Among 11 crystals that contain magnesium, we seek a band gap of 1.89 eV, within 0.20 eV. Each trial is one PBE calculation in GPAW. The geometries come from an earlier relaxation with another method, PBEsol. Each candidate's mean atomic mass is available from the start:

<table>
<tr><th>candidate</th><th>structure</th><th>mean atomic mass (u)</th></tr>
<tr><td>MgZnF4</td><td>I4_1md</td><td>27.6</td></tr>
<tr><td>MgCo6Ge6</td><td>P6/mmm</td><td>62.6</td></tr>
<tr><td>MgCdAsCl</td><td>P-6m2</td><td>61.8</td></tr>
<tr><td>Mg3Zn3Se5S</td><td>P3m1</td><td>58.0</td></tr>
<tr><td>Mg2SnSe2O2</td><td>Cm</td><td>51.0</td></tr>
<tr><td>Mg2TaAlO6</td><td>Fm-3m</td><td>35.3</td></tr>
<tr><td>Mg2Cd2HgSe4S</td><td>Pm</td><td>82.2</td></tr>
<tr><td>MgO</td><td>rock salt</td><td>20.2</td></tr>
<tr><td>MgZnP2C2</td><td>Pmm2</td><td>29.3</td></tr>
<tr><td>MgZn5O6</td><td>P31m</td><td>37.3</td></tr>
<tr><td>MgZnHgS3</td><td>P3m1</td><td>64.4</td></tr>
</table>

Use the trend found earlier for crystals that contain magnesium: a higher mean atomic mass mostly means a smaller band gap. First, MgO. Its band gap comes out as 4.78 eV. The result is above the target, so we move to a higher mean atomic mass and take Mg2SnSe2O2, at 51.0 u. Result: 0.29 eV. A linear estimate places the target at about 40.0 u in mean atomic mass. Of the remaining crystals, MgZn5O6 (37.3 u) is nearest. Result: 1.19 eV. The last two results, on a straight line, meet the target at a mean atomic mass of about 26.6 u. Nearest among those left: MgZnF4, 27.6 u, giving 4.67 eV. By a straight line through the last two points, the target needs a mean atomic mass near 35.3 u. Mg2TaAlO6, with 35.3 u, is closest among the rest and yields 1.70 eV. Its value matches 1.89 eV within the tolerance, so this is the crystal looked for.